Target: a Fermi velocity of 2.5 ×10⁵ m/s, within 0.3 ×10⁵ m/s. Candidates: 15 crystals that contain copper. Method: MS2 in VASP, one calculation per candidate. The structures used here had been relaxed beforehand with a different method, PBEsol. Already known for all candidates is the mean atomic mass, listed below.

| candidate | mean atomic mass (u) |
|---|---|
| InCuAu2 (P3m1) | 143.1 |
| CuPt (R-3m) | 129.3 |
| CoNi2Cu (I-4m2) | 60.0 |
| ZrInCu2 (Heusler) | 83.3 |
| ZnNiCu2 (P4/mmm) | 62.8 |
| CuSnSb2 (Heusler) | 106.4 |
| CuRu (R-3m) | 82.3 |
| CuRu (Cmmm) | 82.3 |
| CuAsTe2 (P-4m2) | 98.4 |
| ZrCu (Cmcm) | 77.4 |
| AlCuNCl (R3m) | 35.0 |
| CoNiCuPt (Pmmm) | 94.1 |
| TiInCu2 (Heusler) | 72.4 |
| NiCu2Hg (P4/mmm) | 96.6 |
| AlCuBrN (R3m) | 46.1 |

Previous results for crystals that contain copper point to a simple pattern. Where the mean atomic mass is higher, the Fermi velocity is mostly higher as well, and the search follows that. The search opens with InCuAu2, and the result is 8.8 ×10⁵ m/s. That is too high, so a crystal with a lower mean atomic mass is next: ZnNiCu2, whose mean atomic mass is 62.8 u. It gives 6.8 ×10⁵ m/s. The result is above the target. Moving to a lower mean atomic mass, we try AlCuNCl (35.0 u), which gives 2.5 ×10⁵ m/s. This crystal fits the target, and the search ends here.